**Na2Se (antifluorite): density controlled by share of Na replaced by Ag**

This entry determines the share of Na replaced by Ag at which the density of Na2Se (antifluorite) reaches 5.5 g/cm³, within 0.2 g/cm³, using PET-MAD-S 1.6 calculations in UPET 0.3.1. Of all possible settings, only 0, 37.5, 62.5 and 100 % are covered by calculations.

Starting at 0 % yields 2.7 g/cm³. Too low a value at the very first setting, which lies at one end of the range, leaves settings on one side only. Of these, 62.5 % is tried next and gives 5.6 g/cm³. With that, the result lies within the tolerance, and the search stops after two runs. Interpolation between the runs places an exact 5.5 g/cm³ at roughly 60.3 %.